# Effective electron mass as a selection criterion for crystals that contain zinc

Among 12 crystals that contain zinc, the one with an effective electron mass of 0.168 mₑ, within 0.020 mₑ, is sought. The effective electron mass is calculated with LDA in SIESTA 5.4.2 for one candidate at a time. Prior to these calculations, all structures were relaxed with r2SCAN. Below, each candidate is listed with its minimum direct gap from earlier calculations.

| candidate | minimum direct gap (eV) |
|---|---|
| Mg2Zn3O5 (Imm2) | 1.59 |
| Zn2HgS3 (P3m1) | 0.39 |
| Mg2Zn2SeS3 (P3m1) | 1.88 |
| Zn5HgTe6 (P3m1) | 0.43 |
| Ta2Zn4O9 (P-3c1) | 3.13 |
| MgZn2Cd2Te5 (R3m) | 0.72 |
| Cs3ZnBr5 (I4/mcm) | 3.57 |
| CaZn2O3 (P3m1) | 1.03 |
| ZnCO3 (R-3c) | 4.79 |
| Zn5PbSe6 (P3m1) | 1.08 |
| Mg6ZnO7 (I4/mmm) | 3.81 |
| ZnAl4CdO8 (F-43m) | 3.32 |

Earlier results for crystals that contain zinc show that those with a larger minimum direct gap mostly have a larger effective electron mass. This is used to guide the choice of candidates. A first calculation is made for ZnAl4CdO8, yielding 0.327 mₑ. The last result exceeds the target. A candidate with a smaller minimum direct gap is therefore calculated: Mg2Zn2SeS3 (1.88 eV), which yields 0.179 mₑ. The search ends here, since this crystal reaches the target of 0.168 mₑ within the tolerance after two runs.